## Electron affinity of Sb4Te5Se (single layer) as a function of biaxial strain in its plane

Goal: find the biaxial strain in its plane at which the electron affinity of Sb4Te5Se (single layer) equals 4.07 eV to within 0.02 eV. Method: PBE0@PBE calculations in GPAW 26.7.0. The crystal structures were relaxed beforehand with a different method, PBE. The available settings are 0, +0.5, +1 and +2 %. Values between them cannot be run.

The first setting tried is 0 %, which gives 3.99 eV. The result of the first run, made at the edge of the range of settings, was below the target. This leaves settings on one side only. Of these, +0.5 % is run next, with the result 4.08 eV. No further runs are needed, because this value is within the tolerance. In total, the search took two runs.